At which biaxial strain in the (001) plane does the mean nearest-neighbour distance of SiC7 (P-43m) come to 1.6504 Å, within 0.0008 Å? To answer this, PBE calculations are run in ABINIT at several settings. Calculations are possible at 0, +0.8, +1.6 and +2.4 %. Settings in between these values are not covered.

A first run is made at 0 %. It gives 1.6346 Å. So far the value is too low. It is known that stretching a crystal usually moves its atoms apart, and this points to +0.8 % as the next setting. The run there returns 1.6400 Å. The last two results define a straight line that reaches the target at about +2.34 %. Since the closest setting available is +2.4 %, the next run uses it and gives 1.6509 Å. The search is complete after three runs, because this value is within the tolerance.